# Choosing among crystals that contain aluminium by their band gaps

Among 13 crystals that contain aluminium, we look for one with a band gap within 0.100 eV of 3.139 eV. Calculations with HSE06@PBE in GPAW are run for one candidate at a time. Before these calculations, the structures had been relaxed with PBEsol. For all candidates, the mean atomic mass is known in advance:

\begin{tabular}{lr}
\hline
candidate & mean atomic mass (u) \\
\hline
AlInBN3 (Cm) & 32.4 \\
Zn2AlInO5 (P6\_3/mmc) & 39.2 \\
LiMgAlF6 (P312) & 19.1 \\
Al2Ga2AsP3 (Fmm2) & 45.2 \\
YAlO3 (P3m1) & 32.8 \\
Al4SbAs3 (Cm) & 56.8 \\
Y6AlGaN8 (P3m1) & 46.4 \\
Al2Ga5InAs8 (Pm) & 69.8 \\
AlGaIn2O6 (R-3) & 42.2 \\
NaAlS2 (I4\_1/amd) & 28.5 \\
AlIn3P4 (R3m) & 61.9 \\
TaAlGe2O6 (P4/mmm) & 44.9 \\
YAlN2 (I4\_1/amd) & 36.0 \\
\hline
\end{tabular}

For crystals that contain aluminium, earlier results show that mean atomic mass and band gap mostly move in opposite directions: a higher mean atomic mass usually means a smaller band gap. The choice follows from this.

First, AlInBN3 is calculated. The result is 2.928 eV. This is too low, so the next candidate should have a lower mean atomic mass: NaAlS2, with 28.5 u. It gives 3.084 eV. The search is therefore complete after two runs, and this crystal is the answer.